### A target minimum direct gap among crystals that contain sulfur

Among 12 crystals that contain sulfur, the task is to find a crystal whose minimum direct gap is 2.3 eV to within 0.1 eV. The minimum direct gap is calculated with AM05, in ABINIT, candidate by candidate. The geometries used were relaxed with r2SCAN in advance. Known values of mean atomic mass for all candidates are as follows.

| candidate | structure | mean atomic mass (u) |
|---|---|---|
| TlAsS2 | R-3m | 86 |
| KS | P-62m | 36 |
| KTaS3 | R3m | 63 |
| Zn7SeS6 | Imm2 | 52 |
| CdS | zinc blende | 72 |
| YTlS2 | R-3m | 89 |
| Be2SeS | I-42d | 32 |
| Zn2CdSeS2 | I-4m2 | 64 |
| Zn2BeSeS2 | I-4m2 | 47 |
| MgZn2SeS2 | I-4m2 | 50 |
| TlSbS2 | R-3m | 98 |
| TlBiS2 | R-3m | 119 |

Earlier results for crystals that contain sulfur show that those with a higher mean atomic mass mostly have a smaller minimum direct gap, which guides the choice.

The search starts with CdS, which gives 1.1 eV.

Too low, so the search moves to a lower mean atomic mass and takes Be2SeS, with 32 u. The result is 2.7 eV.

Drawing a straight line through the last two points gives a mean atomic mass of roughly 42 u. Nearest among the rest is Zn2BeSeS2 (47 u), yielding 2.3 eV.

That matches the target of 2.3 eV within the tolerance, so this is the crystal looked for, found after three runs.